Task: find the pressure at which the mean nearest-neighbour distance of InP (zinc blende) reached 2.51 Å, within 0.01 Å. Calculations were run with PET-MAD-S 1.6 in UPET. Runs were possible only at 0, 2, 4 and 8 GPa.

First run at 0 GPa: 2.56 Å.

So far the result was too high. It is known that pressure usually brings the atoms closer together. On that basis 4 GPa was chosen next. It gave 2.51 Å. The search ended here, since the result was inside the tolerance. Total: two runs.